Which of 14 crystals that contain gallium has a formation energy of −0.39 eV/atom, within 0.04 eV/atom? To answer this, the formation energy is calculated for one candidate at a time with PBEsol in VASP.

For each candidate, the volume per atom is known from earlier calculations and is given here.

```
candidate,structure,volume per atom (Å³)
CeGaO3,cubic perovskite,11.4
GaAlN2,I-42d,10.9
YSc2Ga2N5,R3m,11.1
GaAgSe2,I-42d,24.3
Al2Ga3Sb4As,Imm2,27.6
Ga2HgPb2O6,R-3m,16.8
AlGa3InSb5,R3m,29.9
LiGa2Ag,P2/m,15.7
Ga6CuIr,P-6m2,16.0
Ga2SbP,P-4m2,24.1
GaIn3As2N2,Fmm2,19.8
Ga3Sb2As,P-4m2,26.5
Ga3In2SbAs4,Cm,26.0
AlGaIn2As2P2,Cmm2,24.0
```

Previous results show a trend within crystals that contain gallium: a larger volume per atom mostly goes with a higher formation energy. The search uses this to choose. The first candidate is Ga3Sb2As, with a calculated formation energy of −0.16 eV/atom. This is too high, so a crystal with a smaller volume per atom comes next: GaAgSe2, whose volume per atom is 24.3 Å³. It gives −0.41 eV/atom. With this value inside the tolerance, the search is complete after two runs.